The aim is to find which of 13 crystals of space group Pmm2 has a density of 4.983 g/cm³, to within 0.300 g/cm³. The density is calculated for one candidate at a time with r2SCAN in the unnamed code.

The candidates are listed below with their mean atomic mass, which is already known.

```
candidate    mean atomic mass (u)
Ba2HfTiO6                    59.7
Al3InSb4                     85.4
Al3GaAsP3                    39.8
ZrTiMo2Si4                   55.4
Ta2SiGe                     115.7
Ta2NbSbO10                   52.6
MgZn5Se6                     68.8
GaInSbAs                     95.3
Hf2Ti5NbSi8                  57.1
Al3InN4                      31.5
TiCo2RuSi8                   41.0
HfTa2NbN4                    86.2
Ba2VMnO6                     47.7
```

Among crystals of space group Pmm2, a higher mean atomic mass has mostly gone with a higher density in earlier results. The search uses this to pick the next candidate. First, ZrTiMo2Si4 is calculated: 5.866 g/cm³. Too high, so Ba2VMnO6 is chosen next for its lower mean atomic mass of 47.7 u. Its result is 6.170 g/cm³. Ba2VMnO6 goes against the expected trend, moving the result away from the target. Other factors besides the mean atomic mass must matter. As the result is too high, the search moves to a lower mean atomic mass, choosing Al3GaAsP3 (39.8 u). This gives 3.142 g/cm³. On a linear estimate, the target corresponds to a mean atomic mass near 44.6 u. Among the remaining crystals TiCo2RuSi8 is closest, at 41.0 u, and its result is 4.868 g/cm³. This is the crystal that matches 4.983 g/cm³, so the search finishes here.